Target: a lattice parameter a of 4.092 Å for Ga2InAs3 (Imm2), within 0.002 Å. I vary the pressure and calculate with r2SCAN, using the unnamed code. Runs are possible at 0, 0.5, 1, 1.5 and 2 GPa only.

I start at 0 GPa. It gives 4.104 Å. So far the result is too high. I know that pressure usually shortens the lattice parameters. That points to 0.5 GPa, and there I got 4.093 Å. That is within the tolerance, so I stop here.